The search determines the biaxial strain in the (100) plane at which the mean nearest-neighbour distance of LuGe2 (Cmmm) reaches 2.740 Å to within 0.001 Å, using r2SCAN calculations in the unnamed code. Results are available solely for -2, -1, 0, +1 and +2 %.

The first run, at 0 %, gives 2.732 Å.

The value so far is too low. Since stretching a crystal usually moves its atoms apart, the next run uses +2 %, which gives 2.740 Å. As this lies within the tolerance, no further runs are needed. The search took two runs.